## Finding the strain along [010] under uniaxial stress at which BaSb2 (P2_1/m) reaches a target volume per atom

At which strain along [010] under uniaxial stress does the volume per atom of BaSb2 (P2_1/m) come to 36.710 Å³, within 0.050 Å³? This question is answered here with PBE calculations in VASP. Only the settings -3, -1.5, 0, +1.5 and +3 % were available for the runs.

The first run, at 0 %, gives 36.366 Å³.
It is known that stretching a crystal usually gives it more volume. As the current value was too low, this pointed towards +3 %, and that run returned 36.831 Å³.
As the target is somewhere between the results at 0 % and +3 %, a run at +1.5 %, between the two, was made next, and the result is 36.577 Å³.
Neither +1.5 % nor +3 % meets the tolerance, although the target of 36.710 Å³ lies between their results and the two settings are neighbours. The closest result is 36.831 Å³, from +3 %. Drawing a straight line between both results gives about +2.3 % for the target.